## Identifying a crystal with a chosen band gap among crystals of space group C2/c

We search 14 crystals of space group C2/c for one with a band gap of 6.17 eV to within 0.20 eV, computing each candidate in turn with r2SCAN in VASP 6.6.1. Prior relaxation of the structures used PBE.

For all candidates, the mean atomic mass is available beforehand:

```
candidate  mean atomic mass (u)
MgZnGe2O6                 33.09
NaSbO2                    44.19
Al2SiO5                   20.26
ZnH2SeO5                  25.15
Li2ZrO3                   25.52
Si2Ge                     42.93
AgAsO3                    46.16
GaAuO3                    62.94
V2O5                      25.98
CsBiO2                    93.47
Hf3NbN4                   85.55
KFeSe2                    63.22
TaBiSe4                  117.64
ZnGeO3                    37.20
```

Among crystals of space group C2/c, previous calculations indicate that those with a higher mean atomic mass tend to have a smaller band gap. The search uses this trend.

For ZnGeO3, the first candidate, the band gap comes out as 2.74 eV.

This is too low, so a crystal with a lower mean atomic mass follows: Al2SiO5, with 20.26 u. It gives 6.30 eV.

No further candidates need to be examined, since this crystal meets the tolerance.